The pressure at which LaYAl2O6 (Imm2) reaches a target lattice parameter b

At which pressure does the lattice parameter b of LaYAl2O6 (Imm2) come to 7.388 Å, within 0.009 Å? Calculations with SevenNet-0 in SevenNet are used to answer this. Calculations are available only at the following settings: 0, 3, 6, 9 and 12 GPa.

The first setting tried is 3 GPa, and the value there is 7.507 Å. As the result to date is too high, and because pressure usually shortens the lattice parameters, the search moves to 6 GPa. This gives 7.462 Å. Drawing a straight line through the last two results gives about 10.9 GPa for the target. The run is made at 12 GPa, the nearest available setting, and yields 7.383 Å. As this falls within the tolerance, the search is complete.